Calculations with PBE in Quantum ESPRESSO are used to find the strain along a shortest lattice vector under uniaxial stress at which the minimum direct gap of MgSn2O3 (single layer) matches 2.40 eV, with a tolerance of 0.01 eV. The crystal structures used in these calculations had previously been relaxed with LDA. Runs were possible at 0, +1, +2 and +4 % only, and the discussion below is confined to these settings.

The first calculation, at 0 %, gives 2.37 eV. The value obtained at the extreme setting used first is too low. This leaves only the settings on one side to be examined, beginning with +1 %, for which the calculation gives 2.40 eV. At +1 %, the calculation gives 2.40 eV, which satisfies the target of 2.40 eV. In total, two runs were required.